At what strain along [0001] under uniaxial stress does MgZnO2 (R-3m) have a band gap of 4.80 eV, within 0.02 eV? PBE0@PBE runs in GPAW are used to find out. Before these calculations, all structures had been relaxed with PBE. At 0, +1.5, +3 and +4.5 % a run is possible, and at no other setting.

Run one: 0 %, giving 4.87 eV. Already at an end of the range, the first run gave a value that is too high. That leaves settings on one side only. Next is +3 %, which gives 4.64 eV. Drawing a straight line through the last two results puts the target at about +0.9 %. The run at +1.5 %, the nearest setting, gives 4.76 eV. The search ends without a match. Between the neighbouring settings 0 % and +1.5 % the target of 4.80 eV is crossed, yet both results miss the tolerance. +1.5 % comes closest, at 4.76 eV. Linear interpolation puts the target near +1.0 %.